The aim is to find the pressure at which the lattice parameter c of ZrAg (P4/nmm) reaches 6.4226 Å, within 0.0090 Å. Calculations with PBEsol in the unnamed code are used to answer this. Calculations are available only at the settings 0, 3, 6, 9 and 12 GPa.

The search begins at 0 GPa, where the result is 6.5159 Å. The value so far is too high. Since pressure usually shortens the lattice parameters, the next run used 3 GPa, which gave 6.4659 Å. A straight line through the last two runs reaches the target at about 5.6 GPa. The nearest available setting is 6 GPa, which gives 6.4209 Å. This is close enough to the target of 6.4226 Å, and the search stops.